The mean nearest-neighbour distance of NiPdGe2 (P2_1/m) is to be brought to 2.381 Å, within 0.002 Å. The required pressure is found by runs with r2SCAN, done in the unnamed plane-wave code. The runs are limited to 0, 3, 6 and 12 GPa.

The first run is made at 0 GPa. It gives 2.393 Å.

The present value is too high. The side to search is set by a known relation: pressure usually brings the atoms closer together. Accordingly 3 GPa is used. It yields 2.381 Å.

The target of 2.381 Å is therefore reached within the tolerance. The search stops here.